The task is to find the strain along [1-100] under uniaxial stress at which InAs (wurtzite) has a volume per atom of 28.395 Å³, within 0.020 Å³. I use PET-OMAD-S in UPET 0.3.1 for the calculations. Runs are available at -2, -1, 0, +1 and +2 % and at no other setting.

At 0 %, the first result is 28.273 Å³. With the value too low, I look at what we know: stretching a crystal usually gives it more volume. This points me to +2 %, and that run gives 28.511 Å³.

By a straight line through the two most recent points, the target lies at about +1.0 %. At +1 %, the closest setting I can use, I get 28.392 Å³. That is within the tolerance, which ends the search.

For reference, I collect every run from the steps above in the following table, in the order in which they were made.

| strain (%) | volume per atom (Å³) |
|---|---|
| 0 | 28.273 |
| 2 | 28.511 |
| 1 | 28.392 |